Which of 10 crystals of four elements has a band gap of 5.887 eV, within 0.100 eV, is settled here by calculating the candidates one after another with PBE0@PBE in GPAW. All calculations start from structures relaxed earlier with PBEsol.

For all candidates, the known mean atomic mass is given in the following table.

```
candidate	mean atomic mass (u)
BaSrPb2O6 (Imm2)	73.5
NaTlSb2S4 (C2/m)	74.9
Mg2SnSe2O2 (Cm)	51.0
Rb2AgPO4 (P2_1/m)	46.7
KLiH2O2 (P-4m2)	13.3
Ga2In2SiO8 (C2/m)	40.4
Mg4Te2SeS (Aem2)	57.9
CdPbS2O6 (Pm)	48.0
MgAl2Se2S2 (C2)	42.9
AlGaB2P4 (P-42m)	30.3
```

Within crystals of four elements, earlier results show that the band gap is mostly smaller where the mean atomic mass is higher. This tendency guides the selection. For Rb2AgPO4, the first candidate, the band gap comes out as 4.781 eV. With the value too low, AlGaB2P4 follows, having a lower mean atomic mass of 30.3 u. It gives 2.057 eV. Contrary to expectation, the value for AlGaB2P4 moves away from the target. Clearly mean atomic mass is not the only factor, and the search continues. Next comes KLiH2O2, chosen for its lower mean atomic mass of 13.3 u because the last result was too low, and it yields 5.946 eV. Here the tolerance is met, and this crystal is the one that was looked for.